# The band gap of SiO2 (P3_221) as a function of isotropic strain

We searched for the isotropic strain that brought the band gap of SiO2 (P3_221) to 5.70 eV, to within 0.01 eV, using LDA calculations in the unnamed code. Only a fixed set of settings was available for the simulations: 0, +0.75, +1.5 and +3 %.

Starting at 0 %, the calculation returned 5.83 eV. The first run had used the setting at one end of the range, and its value came out too high. That left only settings on one side, so the next run used +1.5 %, which gave 5.69 eV. The value was within the tolerance of the target, which ended the search after two runs. An interpolation between the runs put the exact value of 5.70 eV at about +1.393 %.